Film height of ZrTiSn2S8 (single layer) as a function of biaxial strain in its plane

For ZrTiSn2S8 (single layer), the aim is a film height of 2.964 Å within 0.010 Å, reached by varying the biaxial strain in its plane. The runs use MACE-MPA-0 in MACE 0.3.16. Calculations are available only at the settings -3, -1.5, 0, +1.5 and +3 %.

The opening run is made at 0 % and gives 2.984 Å. The value is above the target, but one result cannot show how the setting should change. A second run at -3 % gives 3.081 Å. Reversing the direction of the last step, the next run at +3 % gives 2.885 Å. The target lies between the results at 0 % and +3 %, so the next run is made at +1.5 %, between them. It gives 2.934 Å. The search concludes without success. The target of 2.964 Å lies between the values for the adjacent settings 0 % and +1.5 %, and both miss it by more than the tolerance. The closer value, 2.984 Å, belongs to 0 %. A linear estimate puts the required setting at about +0.6 %.